At which strain along [001] under uniaxial stress does the minimum direct gap of BP (zinc blende) reach 3.243 eV, within 0.010 eV? Calculations with optB88-vdW in SIESTA 5.4.2 can answer this. Runs were possible at a fixed set of settings only. These were -2.4, -1.6, -0.8 and 0 %.

The search begins at 0 %, with a result of 3.498 eV. The search began at an extreme setting. The result came out too high. Only settings on one side can bring it down, so -1.6 % is next. The new value is 3.324 eV. Fitting a straight line to the last two runs gives about -2.34 %. So the next run is at -2.4 %. It gives 3.238 eV. That meets the target of 3.243 eV, so the search is over.